**Searching crystals that contain gallium for a target refractive index**

Among 9 crystals that contain gallium, we searched for one with a refractive index of 3.044, within 0.060, calculating the refractive index with PBE in VASP 6.6.1 for one candidate at a time.

The band gap of each candidate, known from earlier calculations, is listed below.

```
candidate   structure  band gap (eV)
Al5GaP6          Pmm2            1.6
GaPSe4            I-4            1.5
Al2GaAs2P       I-4m2            1.3
AlGaB2N4           Pm            3.8
CsGaF4          I-4m2            5.5
Cs2GaAgCl6      P-3m1            2.4
GaN         NiAs type            1.1
Al5GaAsP5        Pmm2            1.4
GaTlF4          I-4m2            4.2
```

Previous results on crystals that contain gallium showed the band gap and the refractive index mostly moving in opposite directions, those with a larger band gap having a lower refractive index. This guided the search. The first candidate was AlGaB2N4, with a calculated refractive index of 2.280. To raise the result, we selected Cs2GaAgCl6, whose band gap of 2.4 eV was smaller, and obtained 1.693. The result for Cs2GaAgCl6 moved away from the target, contrary to the rule of thumb, so the band gap did not determine the outcome alone. The search continued. To raise the result, we selected GaN, whose band gap of 1.1 eV was smaller, and obtained 3.056. This value fell within the tolerance, so the crystal was accepted and the search was concluded.